The aim is to identify, among 12 crystals that contain lanthanum, a crystal whose density is 6.402 g/cm³ to within 0.200 g/cm³. Candidates are calculated one after another with PET-OMAD-S using UPET 0.3.1. The candidates and their known mean atomic mass are as follows.

| candidate | structure | mean atomic mass (u) |
|---|---|---|
| La2SiGe | Amm2 | 94.6 |
| La3TlC | Pm-3m | 126.6 |
| SrLaCuO4 | Cmmm | 50.6 |
| LaAg2 | cubic Laves | 118.2 |
| CsK2La3S6 | C2/m | 68.3 |
| La2AuIrSi2 | Imm2 | 120.5 |
| LaMg2Ag | Heusler | 73.8 |
| LaIn2 | Imma | 122.8 |
| La2MgNi2 | P4/mbm | 83.9 |
| La2Ru6SiGe3 | P-6m2 | 94.2 |
| La2Tl | P6_3/mmc | 160.7 |
| LaRhGe3 | I4mm | 91.9 |

Earlier results for crystals that contain lanthanum show that those with a higher mean atomic mass mostly have a higher density. This guides the choice of the next candidate. The first calculation, for La2Tl, yields 8.603 g/cm³. The value is above the target. Next comes a crystal with a lower mean atomic mass: La2AuIrSi2, at 120.5 u. Its result is 9.090 g/cm³. The result for La2AuIrSi2 does not follow the rule of thumb and lies further from the target. The mean atomic mass alone is thus an incomplete guide. To bring the result down, a crystal with a lower mean atomic mass is chosen, namely LaMg2Ag at 73.8 u, and it yields 5.189 g/cm³. The straight line through the two most recent results reaches the target at a mean atomic mass of about 88.3 u. LaRhGe3, whose mean atomic mass of 91.9 u is nearest, yields 7.917 g/cm³. A linear estimate from the last two results places the target near a mean atomic mass of 81.8 u. The closest remaining candidate is La2MgNi2, at 83.9 u, which yields 6.447 g/cm³. This crystal is the one that was sought, and the search ends here.